We seek the biaxial strain in its plane at which NbWSe2S2 (single layer) has a density of states near the Fermi level of 0.80 states/eV per atom (tolerance 0.01 states/eV per atom). The density of states near the Fermi level is calculated with GFN1-xTB, using tblite 0.8.0. We may carry out runs at -1.5, -0.75, 0, +0.75 and +1.5 % and at no intermediate or additional settings.

Starting at 0 %, the calculation gives 0.75 states/eV per atom. The value is below the target. With a single run the direction is unknown, so we try -0.75 %, which gives 0.72 states/eV per atom. A linear estimate from the last two runs puts the target near +1.25 %. We take the closest setting, +1.5 %, and obtain 0.80 states/eV per atom. This meets the target: at +1.5 % the value is 0.80 states/eV per atom, against 0.80 states/eV per atom, after three runs.